The aim is to find the pressure at which the mean nearest-neighbour distance of Si6Sn5 (C2/c) reaches 2.5518 Å, within 0.0030 Å. This is determined from PBEsol calculations in VASP. Only the following settings can be computed: 0, 2, 4, 6 and 8 GPa.

Starting at 0 GPa, the result is 2.5857 Å. The value so far is too high. Since pressure usually brings the atoms closer together, the next setting is 4 GPa, which gives 2.5536 Å. This run is within the tolerance. No further settings are tried.